The question was at which share of O replaced by S the density of Li2O (antifluorite) reaches 1.681 g/cm³, within 0.020 g/cm³. We answered it with PBEsol calculations in the unnamed plane-wave code. Only the settings 0, 25, 50, 75 and 100 % were available for the runs.

The search began at 0 %. The result was 2.066 g/cm³. After the first run at the end of the range gave too high a value, the only settings left were on one side of it. We ran 50 % next. The result was 1.839 g/cm³. Following a straight line through the last two points, the target should be reached near 85 %. We used 75 %, the nearest available setting, and obtained 1.761 g/cm³. This moved toward the target without reaching it, so we continued to 100 %. The result was 1.687 g/cm³. It lay within the tolerance, and the search stopped there.

The table below lists every run in the order it was carried out.

| share replaced (%) | density (g/cm³) |
|---|---|
| 0 | 2.066 |
| 50 | 1.839 |
| 75 | 1.761 |
| 100 | 1.687 |